Calculations with PET-OMAD-S in UPET 0.3.1 are used to find the strain along [100] under uniaxial stress that gives AlInAsP (Pmm2) a mean nearest-neighbour distance of 2.455 Å, with a tolerance of 0.001 Å. Runs are available at -2, -1, 0, +1 and +2 % and at no intermediate or further settings.

A first run at 0 % results in 2.450 Å. It is known that stretching a crystal usually moves its atoms apart. With the current value too low, this points to +2 % as the next setting. The run gave 2.459 Å. From the last two runs, a linear estimate gives roughly +1.1 %. The next run is therefore at +1 %, the nearest possible setting, and gives 2.455 Å. This is within the tolerance, so the search ends after three runs.